We search 9 crystals that contain boron for a quasiparticle mass enhancement of 1.033 within 0.030, running PBEsol+DMFT in w2dynamics on one candidate after another. Before these runs, r2SCAN relaxes each crystal structure. DMFT describes the paramagnet at 600 K. We already know the maximum lasting d-shell moment of each candidate from earlier calculations, listed here.

```
candidate	structure	max. lasting moment of a d shell (μB)
MnWB4	P2_1/m	0.9
NbB	rock salt	0.0
TaVB2	Amm2	0.0
CrB2	P6/mmm	1.1
VWBC	Amm2	0.2
Mn2B	I4/mcm	0.3
MoB2	P6/mmm	0.1
TaNbB2	P4/mmm	0.0
VWB4	Pmmm	0.3
```

Earlier results show a trend within crystals that contain boron. A larger maximum lasting d-shell moment mostly comes with a larger quasiparticle mass enhancement, which points to the next candidate.

1. The search begins with CrB2. Its quasiparticle mass enhancement comes out at 2.644.
2. To bring the value down, we pick a crystal with a smaller maximum lasting d-shell moment, NbB at 0.0 μB. It gives 1.047.

This crystal satisfies the target of 1.033 within the tolerance, and the search closes after two runs.